# Adjustment of share of Zr replaced by Hf to meet a longitudinal speed of sound specification for Zr3Si3N8 (R3)

This memo reports a search for the share of Zr replaced by Hf at which Zr3Si3N8 (R3) has a longitudinal speed of sound of 6.589 km/s, to within 0.080 km/s. All runs use PET-OMAD-S in UPET 0.3.1. Only the following settings can be checked: 0, 33.3, 66.7 and 100 %.

First, at 0 %: 7.385 km/s. Run one was made at the end of the range and returned too high a value. That leaves settings on one side only. 66.7 % comes next and gives 6.093 km/s. The next setting comes from a straight line through the last two runs, which hits the target at roughly 41 %. Nearest available is 33.3 %, with 6.628 km/s. The result meets the target (6.589 km/s) within tolerance. Search complete.